Finding a crystal with a given maximum atomic spin moment among crystals that contain bismuth

This example searches among 9 crystals that contain bismuth. The goal is a maximum atomic spin moment of 3.7 μB, within 0.1 μB. Each run calculates one candidate with PBEsol in the unnamed plane-wave code.

The table lists the volume per atom for each candidate. These values come from earlier calculations.

\begin{tabular}{lrr}
\hline
candidate & structure & volume per atom (Å³) \\
\hline
In2Co3Pd3Bi2 & Pmm2 & 17.690 \\
BaMn2Bi2 & I4/mmm & 27.268 \\
CrBiO3 & R32 & 12.642 \\
CaMnBiBr & Pmm2 & 28.537 \\
VNiBiO6 & Cc & 13.672 \\
HoBi & rock salt & 30.961 \\
Gd4BiSbN4 & P4/mmm & 20.516 \\
ScFeBi2O6 & P4/mmm & 11.975 \\
CrMoBi4 & P2 & 25.288 \\
\hline
\end{tabular}

Earlier results for crystals that contain bismuth show that those with a larger volume per atom mostly have a larger maximum atomic spin moment. We use this to choose the next candidate.

1. Start with CrMoBi4. Its maximum atomic spin moment is 3.0 μB.
2. The value is below the target. The next candidate should have a larger volume per atom. We take CaMnBiBr, whose volume per atom is 28.537 Å³. The result is 4.3 μB.
3. A straight line through the last two results puts the target at a volume per atom of about 27.037 Å³. Of the crystals left, BaMn2Bi2 comes nearest, with 27.268 Å³. It gives 3.7 μB.

The search ends here, since this crystal is the one we looked for.